The aim is to find the biaxial strain in the (001) plane that brings the in-plane stress of Ta2Co3IrRu2 (C2/m) to 5.3 GPa, with a tolerance of 0.7 GPa. Runs were done with PET-MAD-S 1.6 in UPET. It should be kept in mind that calculations are possible at -1.5, -0.75, +0.75 and +1.5 % and at no other settings.

A first calculation was made at -1.5 %, giving -9.0 GPa. The value so far is too low. Since more stretching needs more tensile stress, the next run uses -0.75 %, which gives -4.4 GPa. A linear estimate from the last two runs puts the target at about +0.83 %. The closest setting available, +0.75 %, was used and gives 4.0 GPa. The direction was correct but the step was too short. At +1.5 %, further along, 7.6 GPa is obtained. The search ends without a match. The settings +0.75 % and +1.5 % are neighbours and bracket the target of 5.3 GPa, yet both results lie outside the tolerance. +0.75 % comes closest, giving 4.0 GPa, and linear interpolation places the target at about +1.02 %.

A summary of all runs, in the order of execution, is given here.

```
strain (%),in-plane stress (GPa)
-1.5,-9.0
-0.75,-4.4
0.75,4.0
1.5,7.6
```